### Searching over the pressure for a target density in Na2S (P6_3/mmc)

The task is to find the pressure at which Na2S (P6_3/mmc) has a density of 2.22 g/cm³, allowing a deviation of 0.02 g/cm³. To do so, we perform calculations with PBE in Quantum ESPRESSO 7.5. The available settings are limited to 0, 2, 4 and 8 GPa, and the answer must be sought among these.

At 0 GPa, the calculated value is 2.08 g/cm³.

Our result is too low, and we use what is known to decide the next step. As pressure raises the density, the appropriate setting is 2 GPa. With it we obtain 2.22 g/cm³. The result meets the target of 2.22 g/cm³ within the tolerance, and no further runs are needed.